**Finding the pressure that gives LiGeBO4 (I-4) a target mean nearest-neighbour distance**

For LiGeBO4 (I-4) we ask which pressure gives a mean nearest-neighbour distance of 1.5728 Å within 0.0009 Å. The answer comes from a series of PBEsol calculations carried out in VASP 6.6.1. We can only run the calculation at the following settings: 0, 1.5, 3 and 6 GPa.

We begin with 0 GPa, which gives 1.5908 Å. The value so far is too high. Since pressure usually brings the atoms closer together, the next run uses 3 GPa, which gives 1.5813 Å. From the last two runs, a straight line suggests 5.7 GPa. We take the nearest available setting, 6 GPa, and obtain 1.5731 Å. Since this lies within the tolerance, we stop here.